At which strain along [001] under uniaxial stress does the uniaxial stress of LaIrGe (I4_1md) reach −1.84 GPa, within 0.10 GPa? This is answered by calculations with PBEsol in VASP. Within this protocol, a run can be made at each of -1.6, -0.8, +0.8 and +1.6 %, and at no setting outside this list.

At +0.8 %, the starting point, the calculation gives 0.66 GPa.

So far the result is too high. It is known that more stretching needs more tensile stress. The search therefore continues with −1.6 %, and the calculation returns −1.78 GPa.

With this the target of −1.84 GPa is met within the tolerance, and the search is complete.